**Screening of crystals of four elements by transverse speed of sound**

Candidates: 13 crystals of four elements. Wanted: a transverse speed of sound of 3.302 km/s, tolerance 0.100 km/s. The transverse speed of sound is computed candidate by candidate with SevenNet-l3i5 in SevenNet 0.13.0.

For each candidate, the mean nearest-neighbour distance is already known from earlier calculations. The values are:

```
candidate           mean nearest-neighbour distance (Å)
Li4ZrTiO6 (C2)                                   2.0313
Al4CoNi2Ir (Pmmm)                                2.5137
Sc2AlInN4 (Cmmm)                                 2.1766
YNbGe2O8 (I-4)                                   1.8570
NbCrWN3 (R32)                                    2.1253
Th2AsPTe2 (P-4m2)                                3.0795
Sc4AlGaN6 (C2/m)                                 2.1768
AlGaCu2O4 (P2/c)                                 1.8980
Ca3Al2GaSb (Imm2)                                2.8727
AlGa4SbAs4 (I-4m2)                               2.5127
ZnCdNiSn (P3m1)                                  2.5586
Co2NiPtSi8 (R3m)                                 2.3022
AlGaIn2Sb4 (R3m)                                 2.7543
```

For crystals of four elements, earlier results link mean nearest-neighbour distance and transverse speed of sound. A larger mean nearest-neighbour distance mostly means a lower transverse speed of sound. The next candidate is chosen on that basis. Starting candidate: Al4CoNi2Ir, with 2.681 km/s. The result is below the target. Co2NiPtSi8 has a smaller mean nearest-neighbour distance (2.3022 Å) and is tried next. It gives 2.184 km/s. Co2NiPtSi8 went the wrong way. So the mean nearest-neighbour distance alone does not decide the result. The search continues. As the result lies below the target, the search continues with AlGaCu2O4, where the mean nearest-neighbour distance is smaller at 1.8980 Å, and obtains 3.349 km/s. This crystal fits. The search is complete after three runs.